Screening crystals of space group R3c for a target band gap

The question is which of 11 crystals of space group R3c has a band gap of 2.873 eV, within 0.200 eV. The band gap is calculated one candidate at a time with vdW-DF-C09 in SIESTA. The candidates and their volumes per atom, known from earlier calculations, are shown in the table below.

```
candidate	volume per atom (Å³)
SrHgCl3	29.849
ScGaO3	10.746
NaNbO3	11.949
ScAlO3	9.799
ScBiO3	13.510
LiTaO3	10.562
LuAlO3	10.014
LaBiO3	16.821
SrHgBr3	33.875
AlBiO3	10.996
LiNbO3	10.588
```

Within crystals of space group R3c, the volumes per atom and band gaps from earlier results mostly move in opposite directions. A larger volume per atom thus points to a smaller band gap. This guides which candidate is tried next.

Candidate one is ScAlO3. Its calculated band gap is 4.727 eV.

The result exceeds the target. So we choose LaBiO3, whose volume per atom is larger at 16.821 Å³. Its result is 3.038 eV.

This crystal meets the requirement. The search ends after two runs.